For HfZnP2 (R3m), the pressure is varied until the lattice parameter c is 19.000 Å within 0.020 Å. All runs use PBEsol in GPAW 26.7.0. Calculations can be run at 0, 1, 2 and 4 GPa only.

A first run at 0 GPa yields 19.098 Å.
The value so far is too high. Since pressure usually shortens the lattice parameters, the next run uses 1 GPa, which gives 18.992 Å.
This meets the target within the tolerance. The search ends after two runs.